Among 12 films with (001) faces, I looked for one with an electron affinity of 2.305 eV within 0.200 eV, calculating the electron affinity with r2SCAN in VASP for one candidate at a time. All calculations start from structures that I relaxed previously with LDA. The band gap of every candidate is known from earlier calculations and is given in the following table.

```
candidate	crystal structure	film	band gap (eV)
RbKF2(001)	–	11 Å, K at the surface	6.11
FeS2(001)	–	8 Å, S at the surface	0.89
SrCa2S3(001)	–	9 Å, Ca at the surface	2.92
HfO2(001)	rutile	6.4 Å	4.90
SiO2(001)	–	9 Å, O at the surface	4.33
ZrHfO4(001)	P2_1/c	10.7 Å	4.15
PbS(001)	rock salt	14.6 Å	0.91
AgTcO4(001)	I4_1/a	11.1 Å	1.25
MgSiO3(001)	Pnma	9.5 Å	4.29
PdAs2(001)	Pa-3	6.0 Å	0.23
Ba2SnO4(001)	–	13 Å, Ba at the surface	3.16
BaSnPbO4(001)	–	13 Å, Pb at the surface	2.83
```

Among films with (001) faces, a larger band gap has in earlier calculations mostly gone together with a smaller electron affinity, and I relied on this to choose the next candidate. I started the search with FeS2(001), whose electron affinity came out as 4.237 eV. With the result too high, I selected Ba2SnO4(001), which has a larger band gap of 3.16 eV. It yielded 0.719 eV. A straight line through the last two results puts the target at a band gap of about 2.14 eV. Of the remaining candidates, BaSnPbO4(001) comes closest, at 2.83 eV, and it gave 2.431 eV. This crystal is therefore the one I was looking for.